Cu4Pd (P4_2/m): setting the density by adjusting the biaxial strain in the (001) plane

You wanted to know what biaxial strain in the (001) plane brings the density of Cu4Pd (P4_2/m) to 9.969 g/cm³, give or take 0.020 g/cm³. I ran PET-MAD-S 1.6 calculations in UPET to find out. The calculations can only be run at -2.4, -1.2, 0, +1.2 and +2.4 %.

The first run, at +1.2 %, gave 9.713 g/cm³.

Because stretching a crystal usually lowers its density, a value that is too low tells you which side of the range to search. I therefore went to −1.2 % and got 9.862 g/cm³.

A straight line through the last two runs reaches the target at about −2.9 %. The nearest available setting is −2.4 %, which gave 9.970 g/cm³.

That falls within the tolerance, so no further runs were needed.

All the runs are set out below in chronological order.

```
strain (%)  density (g/cm³)
1.2                   9.713
−1.2                  9.862
−2.4                  9.970
```